### Searching crystals that contain indium for a target formation energy

Among 10 crystals that contain indium, one with a formation energy of -0.83 eV/atom to within 0.09 eV/atom is sought. Each candidate in turn is calculated with PBEsol in VASP.

For each candidate the mean nearest-neighbour distance is already known from earlier work of this kind and appears in the table that follows.

```
candidate   structure  mean nearest-neighbour distance (Å)
AlGa2InO6       P-3m1                                1.961
LaInRh2Sb        I4mm                                2.738
Al3GaInSb5         Pm                                2.673
NaInCl4          R-3m                                2.647
In2AuSn2Sb        R3m                                2.901
In2WMoAs2        C2/m                                2.715
YGa2InO6           R3                                2.001
MgNb6In          Pm-3                                2.663
In4SbP2N          R3m                                2.432
YAl2InN4       P4/mmm                                2.170
```

Since earlier results for crystals that contain indium mostly pair a larger mean nearest-neighbour distance with a higher formation energy, the candidates are chosen accordingly.

The first candidate is MgNb6In, whose formation energy comes out as 0.14 eV/atom.

This is too high, so a crystal with a smaller mean nearest-neighbour distance comes next: In4SbP2N, with a mean nearest-neighbour distance of 2.432 Å. It gives 0.06 eV/atom.

To bring the value down, a crystal with a smaller mean nearest-neighbour distance is needed. YAl2InN4, with 2.170 Å, gives -0.78 eV/atom.

This crystal meets the target, and the search ends after three runs.